For K2NiO2 (I4/mmm), the question is which biaxial strain in the (001) plane yields a band gap of 0.64 eV within 0.01 eV. Calculations with PW91, carried out in GPAW 26.7.0, provide the answer. All calculations start from crystal structures that were first relaxed with PBEsol. Calculations are available only at the following settings: -3.6, -2.4, -1.2 and 0 %.

We begin at 0 %, where the calculation yields 0.83 eV. A value that is too high at the very end of the range leaves only one direction open. The search accordingly moves to -2.4 %, where the result is 0.71 eV. Fitting a straight line to the last two results gives an estimate of about -3.8 %. The nearest available choice is -3.6 %, where the calculation returns 0.64 eV. This meets the target of 0.64 eV within the tolerance, which concludes the search after three runs.